**Screening films that contain iron by their density of states near the Fermi level**

Which of these 8 films that contain iron has a density of states near the Fermi level of 0.950 states/eV per atom, within 0.020 states/eV per atom? The density of states near the Fermi level is calculated for one candidate at a time with PBE in GPAW.

Here is the mean nearest-neighbour distance of each candidate, from earlier calculations.

```
candidate	crystal structure	film	mean nearest-neighbour distance (Å)
Fe5Ru2(001)	–	10 Å, Ru at the surface	2.4749
Fe2Ni(001)	I4/mmm	11.1 Å	2.4974
TiFe2Mo(110)	P4/mmm	4.2 Å	2.4032
LiFeAs(100)	P4/nmm	5.7 Å	2.4253
FeMo2As3(001)	–	10 Å, Fe at the surface	2.4525
FeCuSe2(11-20)	P3m1	5.9 Å	2.3395
AlFe(110)	CsCl type	8.1 Å	2.5134
FeBC(10-10)	P6_3mc	9.4 Å	1.7423
```

Among films that contain iron, a larger mean nearest-neighbour distance has mostly gone with a higher density of states near the Fermi level in earlier results. That guides the choice here.

First up is FeBC(10-10), with a density of states near the Fermi level of 0.479 states/eV per atom. The value falls short, so we pick FeCuSe2(11-20), with a larger mean nearest-neighbour distance of 2.3395 Å. Its result is 0.496 states/eV per atom. That is too low, so next is a crystal with a larger mean nearest-neighbour distance. This is AlFe(110), at 2.5134 Å, and it gives 0.941 states/eV per atom. That matches 0.950 states/eV per atom within the tolerance, so this is our crystal.